**The volume per atom of Na2TeO3 (Pma2) and the strain along [100] under uniaxial stress needed to reach a given value**

We now ask at which strain along [100] under uniaxial stress the volume per atom of Na2TeO3 (Pma2) reaches 15.721 Å³, to within 0.009 Å³, and we answer this with calculations using PBEsol in the unnamed code. We should keep in mind that runs are possible only at -0.75, 0, +0.75 and +1.5 %.

We begin at 0 %, where the calculation yields 15.779 Å³. To correct a value that is too high, we use the fact that stretching a crystal usually gives it more volume. It points to −0.75 % as the next setting, for which we find 15.720 Å³. This meets the target of 15.721 Å³ within the tolerance, which brings the search to an end.